**Selecting among crystals that contain carbon by density**

Out of 11 crystals that contain carbon, one with a density of 6.47 g/cm³ is wanted, within 0.40 g/cm³. The density of each candidate is calculated separately, with PET-MAD-S 1.6 in UPET. For each candidate, the mean atomic mass is already known and is given in the following table.

```
candidate	structure	mean atomic mass (u)
Ta3WC4	Pm-3m	97
Nb4As3C	P3m1	76
Ta4MoC5	R-3m	88
Sn3C5	P-43m	52
ZrSi3Ge2C2	Pmm2	43
Si5SnC6	P3m1	28
GeSiC2	I-42d	31
Ga2CS	R3m	46
WMo2C3	R32	69
TaNbCN	Cm	75
MoSiC2	P-4m2	37
```

Earlier results for crystals that contain carbon show that those with a higher mean atomic mass mostly have a higher density. This guides the choice of candidates.

The search begins with WMo2C3. Its density is 10.92 g/cm³.

This is too high, so the next candidate has a lower mean atomic mass: ZrSi3Ge2C2, whose mean atomic mass is 43 u. It gives 4.45 g/cm³.

A linear estimate from the last two results places the target near a mean atomic mass of 51 u. The closest remaining candidate is Sn3C5 (52 u), which gives 6.70 g/cm³.

This crystal meets the requirement, and the search ends here.